The question for Na3Sb (P6_3/mmc) is this: at which pressure does its band gap come to 1.74 eV, within 0.04 eV? Calculations with r2SCAN in GPAW will tell us. We should keep in mind that runs are possible only at 0, 2, 4, 6 and 8 GPa.

The first run, at 0 GPa, gives 0.99 eV. The first run was made at one end of the range of settings, and its value came out too low. Only settings on one side of it are left to try, so we turn next to 2 GPa, which gives 1.23 eV. By a linear estimate from the last two runs, the target should lie at about 6.2 GPa. The run at 6 GPa, the nearest setting available, gives 1.58 eV. If we draw a straight line through the last two results, it meets the target at roughly 7.8 GPa. We therefore run at 8 GPa, the closest setting available, and obtain 1.72 eV. That falls within the tolerance, so no further runs are needed, and the search is complete after four runs.